We are looking for a crystal among 12 crystals of space group I4mm whose elastic constant C12 is 227 GPa to within 9 GPa. The elastic constant C12 is calculated for one candidate after another, using PBEsol in VASP. The following table gives, for each candidate, the volume per atom found in earlier calculations.

```
candidate,volume per atom (Å³)
LuScInN3,12.356
LaGa3Pt,19.608
YCdPt,20.413
TaNbVC3,10.380
LaGa3Rh,19.292
LaAlPbO4,12.771
KNa2CuO2,16.837
ZrHfZn,19.367
HfTiAg,18.197
Ti2NbCN2,9.937
FeCoNi,10.646
KNa2AgO2,18.218
```

To choose among the candidates, we relied on a trend seen in earlier results for crystals of space group I4mm: a larger volume per atom mostly goes with a lower elastic constant C12. The first candidate is YCdPt, and its elastic constant C12 comes out as 93 GPa. This is too low, so we next take a crystal with a smaller volume per atom: LaAlPbO4, whose volume per atom is 12.771 Å³. It gives 104 GPa. The result is below the target. Following the rule of thumb, we turn to a smaller volume per atom and try Ti2NbCN2 (9.937 Å³), which gives 228 GPa. This crystal fulfils the target of 227 GPa. It is the one we were looking for, found after three runs.